Using PBEsol in the unnamed code, we search for the biaxial strain in the (001) plane that brings the volume per atom of Ge5SnSe6 (Pm) to 23.00 Å³, accepting any result within 0.03 Å³. The available settings are -0.5, 0, +0.5 and +1 %, and any answer must come from this list.

The first run, at 0 %, gives 22.78 Å³. Our current value was too low. Physics helps here: stretching a crystal usually gives it more volume. That fixes the side of the next setting, +0.5 %, and the run there gave 23.00 Å³. The value is within the tolerance, and we stopped the search at this point, after two runs in total.